### Screening elastic constants C11 of crystals that contain aluminium

Which of 11 crystals that contain aluminium has an elastic constant C11 of 67.46 GPa, within 10.00 GPa? Candidates are calculated one at a time with PET-MAD-S 1.6 in UPET. Earlier calculations already give the formation energy of every candidate, listed below.

```
candidate   structure  formation energy (eV/atom)
Ta2AlC           R-3m                     -0.5656
Al3B2AsN6        P3m1                     -0.7545
Al2PtRu        P4/mmm                     -1.0041
AlWBi            I4mm                      0.5472
TiNbAl6        P4/mmm                     -0.4545
YSc2AlN4          R3m                     -1.8645
InAlN2           R-3m                     -0.5677
TiAl3      Cu3Au type                     -0.4102
GaAlN2           R-3m                     -0.8348
Al5RhW2        P4/mmm                     -0.1412
AlIn2Bi3         P3m1                     -0.0498
```

Within crystals that contain aluminium, earlier results mostly pair a higher formation energy with a lower elastic constant C11. The selection follows this.

Al3B2AsN6 is calculated first and gives 259.95 GPa.

The result lies above the target, so the search moves to a higher formation energy. AlIn2Bi3, at -0.0498 eV/atom, gives 69.39 GPa.

This is the crystal we were looking for, so the search stops here.